This search looks for the biaxial strain in the (001) plane that brings the density of Rh (fcc) to 12.80 g/cm³. A deviation of up to 0.02 g/cm³ is accepted. All runs use PBEsol in the unnamed code. Runs were possible only at the settings -3, -2, -1 and 0 %.

The starting point is 0 %. It gives 12.65 g/cm³. The value obtained so far is too low. Since stretching a crystal usually lowers its density, the search moves to −2 %. This run gives 12.93 g/cm³.

A linear estimate from the last two points puts the target near −1.1 %. We run at −1 %, the closest setting available. The result is 12.79 g/cm³. This is close enough to the target value of 12.80 g/cm³. The search therefore ends.

All runs are collected in the following table. They appear in the order in which they were carried out.

```
strain (%)	density (g/cm³)
0	12.65
-2	12.93
-1	12.79
```